# Mean nearest-neighbour distance of In2AsP (P-4m2) as a function of pressure: locating a target value

For In2AsP (P-4m2), the pressure is sought at which the mean nearest-neighbour distance equals 2.579 Å within 0.003 Å. The search uses TPSS as implemented in VASP 6.6.1. Calculations can be run only at the following settings: 0, 1, 2 and 4 GPa.

At 1 GPa, the starting point, the result is 2.593 Å.
The value so far is too high. Since pressure usually brings the atoms closer together, the next setting lies on the side this indicates, and 2 GPa gives 2.579 Å.
That lies within tolerance of the target of 2.579 Å, and the search stops after two runs.